The band gap of GaAlN2 (P-4m2) as a function of biaxial strain in the (001) plane

We determine the biaxial strain in the (001) plane at which the band gap of GaAlN2 (P-4m2) reaches 3.36 eV, within 0.01 eV, using r2SCAN+rVV10 calculations in VASP. Calculations are available only at -1, -0.5, 0, +0.5 and +1 %.

A first run at -1 % returns 3.40 eV.
The first run sat at the edge of the available settings and exceeded the target. The search therefore moved inward to 0 %, where the result was 3.36 eV.
With this, the search for 3.36 eV is complete after two runs.